Our task is to find the pressure at which SiGeC (Ima2) has a lattice parameter b of 5.2261 Å, within 0.0100 Å. Calculations with r2SCAN, run in GPAW, will answer it. The choice is restricted to 0, 3, 6 and 9 GPa, since these are the only settings at which a run can be made.

We begin at 0 GPa and obtain 5.3229 Å. So far the value is too high. Physics gives a clear hint here: pressure usually shortens the lattice parameters. Following that hint, we move to 6 GPa and obtain 5.1507 Å.

A straight line through the last two runs reaches the target at about 3.4 GPa. The nearest setting available is 3 GPa, which gives 5.2329 Å. This meets the tolerance, and no further runs are needed.

For reference, every run from the steps above is collected in the following table, in the order in which it was made.

| pressure (GPa) | b (Å) |
|---|---|
| 0 | 5.3229 |
| 6 | 5.1507 |
| 3 | 5.2329 |